The aim is to find, among 12 crystals of space group Imm2, one with a minimum direct gap of 2.063 eV (tolerance 0.100 eV). Candidates are calculated one by one using G0W0@PBE in VASP 6.6.1. Before these calculations, all geometries had been optimised using PBEsol.

The mean atomic mass of each candidate is already known and is listed below.

| candidate | mean atomic mass (u) |
|---|---|
| In3AsP2 | 80.22 |
| KNO2 | 21.28 |
| AlB2N3 | 15.10 |
| AlB2As3 | 45.56 |
| AlB2P3 | 23.59 |
| AlIn2AsP2 | 65.58 |
| Al2GaSb3 | 81.49 |
| YScGaN3 | 40.93 |
| Al2GaSbP2 | 51.23 |
| ScGaInN3 | 45.25 |
| Al2GaAsP2 | 43.43 |
| ScAlInN3 | 38.13 |

For crystals of space group Imm2, earlier results link a higher mean atomic mass to a smaller minimum direct gap in most cases, so candidates were chosen with this in mind.

First candidate: ScAlInN3, 3.108 eV.

Too high. Moving to a higher mean atomic mass, the search takes AlB2As3, at 45.56 u, which returns 1.367 eV.

Draw a straight line through the last two results. It reaches the target near a mean atomic mass of 42.59 u. The closest remaining candidate is Al2GaAsP2 (43.43 u), and it gives 2.365 eV.

The value is above the target, so ScGaInN3 is chosen for its higher mean atomic mass of 45.25 u. Its result is 2.204 eV.

The search ended without a match. On the results gathered and the rule that guided the search, the wanted crystal should have a mean atomic mass between 45.25 u and 45.56 u, but none of the untried candidates falls in that range. The closest result was that of ScGaInN3, at 2.204 eV.